# Finding the right share of K replaced by Cs for the lattice parameter c of K2PO3F (Pnma)

We looked for the share of K replaced by Cs that brings the lattice parameter c of K2PO3F (Pnma) to 11.038 Å, with a tolerance of 0.050 Å, using r2SCAN in VASP 6.6.1. Only the settings 0, 50, 75 and 100 % were possible for the runs.

At 75 %, the result is 10.851 Å. This is lower than we want, and we need a second point to see which way to go. At 100 % we get 11.008 Å. This meets the target of 11.038 Å within the tolerance, which ends the search.